# Control of the lattice parameter a of WGeO5 (I4mm) by way of the pressure

The task is to determine the pressure that brings the lattice parameter a of WGeO5 (I4mm) to 5.101 Å ± 0.002 Å, by calculations with MACE-MPA-0 in MACE. Runs can be performed at 0, 2, 4 and 8 GPa and at no other settings.

At 0 GPa, the starting point, the result is 5.126 Å. It is established that pressure usually shortens the lattice parameters. With the value so far too high, the search continues at 2 GPa. The result is 5.112 Å. The last two runs, joined by a straight line, meet the target near 3.6 GPa. Of the available settings, 4 GPa is closest. It gives 5.100 Å. With the target at 5.101 Å, the result falls within the tolerance. The search therefore stops.